Minimum direct gap across crystals of three elements: searching for a target value

The question is which of 13 crystals of three elements has a minimum direct gap of 1.731 eV, within 0.100 eV. The minimum direct gap is calculated with HSE06+D3 in VASP 6.6.1, one candidate at a time.

For each candidate the mean atomic mass is already available:

```json
[
  {"candidate": "AgCN", "structure": "P6mm", "mean atomic mass (u)": 45},
  {"candidate": "Sb2Te2Se", "structure": "P-1", "mean atomic mass (u)": 116},
  {"candidate": "GaInS3", "structure": "Cmc2_1", "mean atomic mass (u)": 56},
  {"candidate": "Cu2SnCl6", "structure": "R-3", "mean atomic mass (u)": 51},
  {"candidate": "NbAlF8", "structure": "Amm2", "mean atomic mass (u)": 27},
  {"candidate": "In2TeSe", "structure": "P-3m1", "mean atomic mass (u)": 109},
  {"candidate": "H3C4O", "structure": "P2_1/c", "mean atomic mass (u)": 8},
  {"candidate": "ZrHf4S10", "structure": "C2/m", "mean atomic mass (u)": 75},
  {"candidate": "H6C8O", "structure": "P2_1", "mean atomic mass (u)": 8},
  {"candidate": "H7C11N", "structure": "P2_1/c", "mean atomic mass (u)": 8},
  {"candidate": "AlSbCl6", "structure": "C2/m", "mean atomic mass (u)": 45},
  {"candidate": "ScSiTe3", "structure": "P-31m", "mean atomic mass (u)": 91},
  {"candidate": "H27SeC17", "structure": "P-1", "mean atomic mass (u)": 7}
]
```

Among crystals of three elements, a higher mean atomic mass has mostly gone together with a smaller minimum direct gap in earlier results, and we can use that to pick candidates.

First up is NbAlF8, with a minimum direct gap of 6.466 eV. To bring the value down, the next candidate needs a higher mean atomic mass. That is Sb2Te2Se, with 116 u, which gives 0.418 eV. The linear estimate through the last two runs is a mean atomic mass near 97 u. The best match left is ScSiTe3, with 91 u, giving 1.668 eV. So this crystal is the one, found after three runs.